We searched for the share of Se replaced by S that brought the formation energy of Cd4TeSe3 (Cm) to -0.48 eV/atom, to within 0.01 eV/atom, using LDA calculations in CP2K 2026.2. Only a fixed set of settings was available for the simulations: 0, 33.3, 66.7 and 100 %.

Starting at 66.7 %, the calculation returned -0.53 eV/atom. The first value was too low. Without knowing which way to move, we ran a second calculation at 33.3 %, which gave -0.50 eV/atom. A linear estimate from the last two runs put the target near 11 %, so the run was made at 0 %, the closest setting available. It gave -0.48 eV/atom. That was close enough to -0.48 eV/atom, and the search ended after three runs.